Calculations with r2SCAN in GPAW were used to determine at which strain along the line at right angles to a shortest lattice vector under uniaxial stress the band gap of Ga2InTeSe2 (single layer) came to 1.545 eV, within 0.010 eV. Runs could be performed only at 0, +1, +2 and +3 %.

The first run, at 0 %, gave 1.643 eV. At the outermost setting the value was too high. This left the settings on one side only, and of these +1 % was taken next. It gave 1.584 eV.

A linear estimate from the last two runs put the target at about +1.7 %, so the next run was made at the nearest available setting, +2 %. It gave 1.518 eV. The target of 1.545 eV lay between the results for +1 % and +2 %, which were neighbouring settings, but neither result was within the tolerance. The closer of the two was +2 %, with 1.518 eV. A straight line between the two results reached the target at about +1.6 %.